## Searching crystals of two elements for a chosen maximum zone-centre phonon frequency without LO shift

This example searches 15 crystals of two elements for a maximum zone-centre phonon frequency without LO shift of 389.44 cm⁻¹, within 50.00 cm⁻¹. Using SevenNet 0.13.0 with SevenNet-l3i5, we calculate the candidates one by one.

The table below lists the mean nearest-neighbour distance of each candidate, taken from earlier calculations.

| candidate | mean nearest-neighbour distance (Å) |
|---|---|
| TaCr2 (P6_3/mmc) | 2.567 |
| IrRu (P4/mmm) | 2.715 |
| In4Au (I4/mmm) | 3.145 |
| CoCu2 (I4/mmm) | 2.470 |
| InSb (zinc blende) | 2.877 |
| HfFe2 (cubic Laves) | 2.613 |
| IrSn2 (fluorite) | 2.788 |
| LaH2 (fluorite) | 2.449 |
| YC6 (Pm-3m) | 1.559 |
| V2Ni (antifluorite) | 2.402 |
| Cu5As (R32) | 2.594 |
| TiPt (CsCl type) | 2.754 |
| FeRu (P4/mmm) | 2.563 |
| Au2Se3 (Fdd2) | 2.530 |
| CeB6 (Pm-3m) | 1.831 |

Among crystals of two elements, earlier results show a general pattern: where the mean nearest-neighbour distance is larger, the maximum zone-centre phonon frequency without LO shift is mostly lower. This helps guide the search. Our first choice is IrRu, and its maximum zone-centre phonon frequency without LO shift turns out to be 166.08 cm⁻¹. That is too low, so the next candidate should have a smaller mean nearest-neighbour distance: TaCr2, at 2.567 Å. It gives 339.88 cm⁻¹. That is close enough to 389.44 cm⁻¹, and the search ends with this crystal.